**GeC (single layer): setting the maximum zone-centre phonon frequency without LO shift by strain along a shortest lattice vector under uniaxial stress**

The goal is the strain along a shortest lattice vector under uniaxial stress at which GeC (single layer) has a maximum zone-centre phonon frequency without LO shift of 795.8 cm⁻¹, to within 1.0 cm⁻¹. Runs use GFN1-xTB in tblite. The calculations can be run at -0.8, 0, +0.8 and +1.6 % and at no other settings.

We start at 0 % and obtain 803.1 cm⁻¹.

Too high, but one run alone gives no direction. A second run at +0.8 % gives 795.6 cm⁻¹. This meets the target of 795.8 cm⁻¹ within tolerance, and the search ends after two runs in total.